### Screening crystals of space group R3 by density

Using PBEsol in SIESTA, we calculate the density of candidates from a set of 10 crystals of space group R3, one at a time, until one lies within 0.300 g/cm³ of 5.132 g/cm³. Each candidate comes with a known mean atomic mass, listed below.

<table>
<tr><th>candidate</th><th>mean atomic mass (u)</th></tr>
<tr><td>Mg2Zn3CdO6</td><td>38</td></tr>
<tr><td>SrSiSb</td><td>79</td></tr>
<tr><td>Na2Sb2S3O3</td><td>43</td></tr>
<tr><td>InAu4Bi</td><td>185</td></tr>
<tr><td>GaCo4Ge3</td><td>65</td></tr>
<tr><td>AlGa2InO6</td><td>38</td></tr>
<tr><td>ZnCo4Ge3</td><td>65</td></tr>
<tr><td>SnAsPS6</td><td>46</td></tr>
<tr><td>NbV3W2C3</td><td>72</td></tr>
<tr><td>LiZr2BiO6</td><td>49</td></tr>
</table>

We can use a trend from earlier results here. For crystals of space group R3, those with a higher mean atomic mass mostly also have a higher density.

Our first candidate, GaCo4Ge3, gives a density of 9.005 g/cm³. To bring the result down, we choose Mg2Zn3CdO6, whose mean atomic mass of 38 u is lower. Its result is 4.981 g/cm³. This is the one we were looking for, found after two runs.